**Crystals of two elements: search by minimum direct gap**

The goal is a minimum direct gap of 3.4 eV, within 0.1 eV, among 12 crystals of two elements. We calculate candidates one by one with PBE in Elk 10.4.9. We take the structures from an earlier relaxation with PBE+D3(BJ).

The known mean atomic mass of every candidate appears in the following table.

| candidate | structure | mean atomic mass (u) |
|---|---|---|
| Bi2Se3 | R-3m | 131 |
| CdCl2 | R-3m | 61 |
| InTe | R3m | 121 |
| CdI2 | R-3m | 122 |
| CdBr2 | R-3m | 91 |
| InTe | P-6m2 | 121 |
| Bi2S3 | R-3m | 103 |
| HfS2 | Pa-3 | 81 |
| HfSe2 | CdI2 type | 112 |
| SnS2 | CdI2 type | 61 |
| SnF4 | I4/mmm | 39 |
| PbF4 | I4/mmm | 57 |

Earlier results for crystals of two elements show that those with a higher mean atomic mass mostly have a smaller minimum direct gap. We use this to guide the choice.

We start with PbF4, which gives 2.2 eV. Since the value is too low, we try SnF4, which has a lower mean atomic mass (39 u). It gives 3.4 eV. SnF4 gives 3.4 eV and so meets the target of 3.4 eV.